### The transverse speed of sound across crystals of space group Cm and how to hit a target

Using SevenNet with SevenNet-0, we calculate the transverse speed of sound of 12 crystals of space group Cm one at a time until one comes within 0.1 km/s of 1.2 km/s. We already know the mean atomic mass of each candidate, collected in the table below.

```
candidate      mean atomic mass (u)
Co4Cu                          59.9
CoNiRu                         72.9
ZrHfGe2O8                      45.2
HfTi2VO8                       37.8
Mg5Se2S3                       37.6
Al4GaB3As8                     50.6
FeNi3B4                        34.4
WMo7N8                         60.5
Al3InBP5                       36.1
Cs3Mg3BrCl8                    55.7
Ge11C                          67.6
Ag2HgSiTeSe2O                  93.2
```

For crystals of space group Cm, a higher mean atomic mass has mostly gone along with a lower transverse speed of sound in earlier results. That trend guides which candidate to try.

Our first calculation, for Mg5Se2S3, yields 2.8 km/s. Since the result is above the target, the next candidate should have a higher mean atomic mass. We pick CoNiRu (72.9 u), which gives 2.4 km/s. The last result is too high, which points to a crystal with a higher mean atomic mass. For Ag2HgSiTeSe2O, with 93.2 u, we get 1.2 km/s. This is the crystal we were looking for, so the search stops here.